Calculations with PBEsol, performed with VASP, are used to establish at which biaxial strain in the (0001) plane the minimum direct gap of Si13Ge (R3m) comes to 0.747 eV within 0.040 eV. The settings open to calculation are restricted to 0, +1.2, +2.4 and +3.6 %.

The starting point is 0 %, for which 1.353 eV is found.

The first run was made at the outermost setting available, and the value it gave lies above the target. Only settings on one side therefore remain, and the next run is made at +2.4 %, which gives 0.754 eV.

This is within the tolerance, and the search ends.